We look for the share of Cs replaced by Ag that brings the volume per atom of CsCl (rock salt) to 25.8 Å³, with a tolerance of 1.0 Å³. The calculations use PBEsol as implemented in GPAW 26.7.0. We can run calculations at 0, 25, 50, 75 and 100 %, and at no other settings.

A first calculation at 0 % yields 40.9 Å³. With the first run already at an end of the range and its value too high, there was just one direction left to go. Moving that way to 50 % gave 31.1 Å³. A linear estimate through the two most recent results points to about 77 %. At 75 %, the nearest setting available, we get 25.7 Å³. This is close enough to the target of 25.8 Å³, within the tolerance, and the search ends after three runs.

Here are all of the runs from this part, in the order in which they were made.

```
share replaced (%)  volume per atom (Å³)
0                                   40.9
50                                  31.1
75                                  25.7
```